Using UPET with PET-MAD-S 1.6, I looked for the biaxial strain in the (001) plane at which the volume per atom of AlInAsP (Pmm2) came to 23.75 Å³, allowing a deviation of 0.04 Å³. Runs were possible at -3, -2, -1 and 0 % and at no other settings.

I started at -1 %, which gave 23.98 Å³. The result so far was too high, and stretching a crystal usually gives it more volume. That pointed to -3 % as the next setting, which gave 23.48 Å³. From a linear estimate based on the last two runs, the target lay at about -1.9 %. I used -2 %, the nearest setting available, and got 23.74 Å³. That matched the target of 23.75 Å³ within the tolerance, so I stopped.